This search looks for an effective electron mass of 0.822 mₑ, within 0.020 mₑ, among 11 crystals that contain hafnium. Each candidate is calculated in turn, using rev-vdW-DF2 in CP2K. The structures used here come from an earlier relaxation with PBEsol.

Earlier calculations provide the band gap for all candidates, as listed here.

| candidate | band gap (eV) |
|---|---|
| MgHfAl2O6 (P4/mmm) | 2.1 |
| BaSrHf2O6 (P4/mmm) | 3.7 |
| HfSiC2 (P3m1) | 0.6 |
| HfTiO4 (C2/m) | 2.8 |
| ZrHfO4 (P2_1/m) | 4.5 |
| Zr3HfO8 (Pmm2) | 4.1 |
| ZrHf2N4 (R3m) | 0.8 |
| LiHf2InO6 (Pmm2) | 2.1 |
| HfSnO4 (P2_1/m) | 2.7 |
| HfGeO4 (I4_1/a) | 4.3 |
| ZrHf2TiO8 (C222) | 3.0 |

Among crystals that contain hafnium, a larger band gap mostly goes with a larger effective electron mass. Earlier results show this, and the search uses it.

1. Candidate 1 is MgHfAl2O6, with a result of 0.365 mₑ.
2. Below the target, so we move to a larger band gap. Zr3HfO8 has 4.1 eV and gives 0.816 mₑ.

The search is complete. This is the crystal it was looking for.